The task is to find, among 13 crystals that contain lead, one with a band gap of 0.5 eV (within 0.1 eV). Candidates are calculated one by one using PW91 in SIESTA. All structures had been relaxed with PBE before these calculations. The table below gives the mean atomic mass of each candidate, which is known beforehand.

| candidate | structure | mean atomic mass (u) |
|---|---|---|
| ZrTiPb2O6 | I4mm | 65 |
| La2AgAu4Pb | R-3m | 173 |
| Pd5Pb3 | Pbam | 144 |
| Ba2TiPbO6 | P4/mmm | 63 |
| Pb4BiSb3O14 | R-3m | 74 |
| HfAl2PbO6 | Imm2 | 54 |
| ZnSn2PbO6 | Cm | 61 |
| Pb2SeS | P4/nmm | 131 |
| Si2PbC3 | Imm2 | 50 |
| CaZr2PbO6 | P4/mmm | 53 |
| Zn3AlPt3Pb | Amm2 | 127 |
| HfTi2PbO6 | R32 | 58 |
| PbS | rock salt | 120 |

In earlier results for crystals that contain lead, the band gap was mostly smaller where the mean atomic mass was higher. This helps decide which candidate to try. We start with ZnSn2PbO6 and get 1.9 eV. Since the result is too high, we turn to PbS, which has a higher mean atomic mass (120 u). It gives 0.5 eV. This crystal meets the target, and we stop.